The question is which biaxial strain in the (11-20) plane brings the density of MnNiO3 (R-3) to 6.009 g/cm³, within 0.009 g/cm³. Runs with PBEsol in VASP are used to find it. Runs could be carried out at -2.4, -1.6, -0.8 and 0 % and at no other setting.

Starting at 0 %, the calculation returns 5.949 g/cm³. The value obtained so far was too low. It is known that stretching a crystal usually lowers its density. The next run therefore used -1.6 %, on the side this points to. It gave 6.064 g/cm³. A linear estimate from the last two results points to about -0.83 %. The run at -0.8 %, the closest available setting, gives 6.006 g/cm³. The target was 6.009 g/cm³, and this result lies within the tolerance. The search therefore ends.